## A target longitudinal speed of sound sought across crystals of space group P-43m that contain tin

This entry documents a search among 11 crystals of space group P-43m that contain tin for a longitudinal speed of sound of 4.40 km/s (tolerance 0.10 km/s), evaluating candidates individually with PBE in VASP. The candidates and their known mean atomic mass are as follows.

| candidate | mean atomic mass (u) |
|---|---|
| Ge7Sn | 78.39 |
| Hf3SnO8 | 65.18 |
| Sn5C3 | 78.70 |
| SnC7 | 25.35 |
| Sn3As4 | 93.69 |
| V4Co4Si3Sn | 53.54 |
| Si3Sn5 | 84.73 |
| GeSn7 | 112.95 |
| Si4GeSn3 | 67.64 |
| Ge3Sn5 | 101.43 |
| Si7Sn | 39.41 |

Earlier results for crystals of space group P-43m that contain tin show that those with a higher mean atomic mass mostly have a lower longitudinal speed of sound. This guides the choice of the next candidate.

The first calculation, for Hf3SnO8, yields 5.34 km/s. The value is above the target. Next comes a crystal with a higher mean atomic mass: Sn5C3, at 78.70 u. Its result is 4.49 km/s. As the result falls within the tolerance, this crystal is the one the search was for.